The task was to determine the biaxial strain in the (0001) plane that brings the mean nearest-neighbour distance of SiGe3 (R-3m) to 2.430 Å within 0.001 Å. I used PET-MAD-S 1.6 in UPET for this. Please keep in mind that the runs are restricted to 0, +0.5, +1 and +1.5 %.

The calculation at 0 %, the first of the series, gave 2.413 Å. It is known that stretching a crystal usually moves its atoms apart. As the value was too low, the next run used +1 %, and the result was 2.425 Å.

A linear estimate from the last two runs places the target at about +1.42 %. I ran the nearest available setting, +1.5 %, and obtained 2.429 Å. With this result the target is met within the tolerance, after three runs.